At what thickness of a film with (001) faces does the electron affinity of SrO (rock salt) reach 1.009 eV, to within 0.003 eV? This question is addressed here by calculations with HSE06@PBE in GPAW. These calculations start from structures that had already been relaxed with PBEsol. The set of settings at which calculations were possible is limited to 7.7, 10.3, 12.8 and 15.4 Å.

The starting point is 15.4 Å, for which the calculation returns 1.002 eV. A value that is too low at an extreme setting leaves only one direction open. Accordingly, 10.3 Å was examined next, and it gave 1.030 eV. Since the results at 10.3 Å and 15.4 Å bracket the target, a run is made at 12.8 Å, which lies between them. The value obtained is 1.010 eV. The calculation at 12.8 Å, giving 1.010 eV, meets the target, and no further runs are required.

All of the calculations mentioned in the preceding paragraphs are summarised below in chronological order.

```
thickness (Å)  electron affinity (eV)
15.4                            1.002
10.3                            1.030
12.8                            1.010
```